We want to find, among 12 crystals of space group R3m that contain nitrogen, one with an elastic constant C44 of 36.72 GPa, give or take 5.00 GPa. I calculate the elastic constant C44 with PET-OMat-S in UPET for one candidate after the other.

The table below lists the formation energy for each candidate, taken from earlier calculations.

| candidate | formation energy (eV/atom) |
|---|---|
| In4As2PN | -0.017 |
| Zr2Ti2CN3 | -1.546 |
| HfTa2Nb2N5 | -1.097 |
| Ti4MoCN4 | -1.366 |
| AlIn6As2N5 | 0.056 |
| Sc3AlInN5 | -1.309 |
| TiTa2Nb2N5 | -1.090 |
| Zr2Hf3CN4 | -1.679 |
| ZnSiN2 | -0.532 |
| ZrTa2Nb2N5 | -1.096 |
| MgGeN2 | -0.425 |
| AlIn4P2N3 | -0.067 |

For crystals of space group R3m that contain nitrogen, earlier results suggest that the formation energy and the elastic constant C44 mostly move in opposite directions: a higher formation energy tends to mean a lower elastic constant C44. I chose the candidates with this in mind. I started with TiTa2Nb2N5, which gave 153.60 GPa. Too high, so the search moved to a higher formation energy. The next candidate, AlIn6As2N5 with 0.056 eV/atom, gave 25.31 GPa. The linear estimate from the last two results is a formation energy of about -0.046 eV/atom. The remaining candidate nearest to that is AlIn4P2N3, at -0.067 eV/atom, and it gave 33.54 GPa. Since that is close enough to 36.72 GPa, this crystal is the one the search was meant to find, and the search ends after three runs.